At which biaxial strain in the (001) plane does the minimum direct gap of Ti2BrN2Cl (Pmm2) reach 0.70 eV, within 0.01 eV? Calculations with PBE+D2 in Quantum ESPRESSO answer this. Relaxation of the structures was done earlier, using PBE+D3(BJ). The available settings are -1.5, -0.75, 0, +0.75 and +1.5 %, and no others can be run.

The search starts at 0 %. The result is 0.62 eV. This is below the target, and one run cannot tell which way to move. A second run at −0.75 % gives 0.66 eV. By a linear estimate from the last two runs, the target lies at about −1.50 %. The next run uses the nearest setting, −1.5 %, and gives 0.70 eV. That meets the target within the tolerance, so the search finishes with three runs.